### Controlling the lattice parameter c of Sn2CO2 (I-4m2) by pressure

At what pressure does the lattice parameter c of Sn2CO2 (I-4m2) reach 11.8314 Å within 0.0300 Å? Runs with PBE in VASP 6.6.1 settle this. Calculations are available only at 0, 1.5, 3 and 6 GPa, so the answer must be chosen from these settings.

The first run, at 3 GPa, gives 11.7662 Å. The value so far is too low. Since pressure usually shortens the lattice parameters, the next run uses 0 GPa, which gives 12.0958 Å.

The runs at 0 GPa and 3 GPa fall on either side of the target. A run at 1.5 GPa, lying between the two, gives 11.9031 Å. Between the neighbouring settings 1.5 GPa and 3 GPa the result crosses 11.8314 Å, but no available setting lands within the tolerance. The closest is 3 GPa, at 11.7662 Å. A linear estimate puts the crossing at about 2.3 GPa.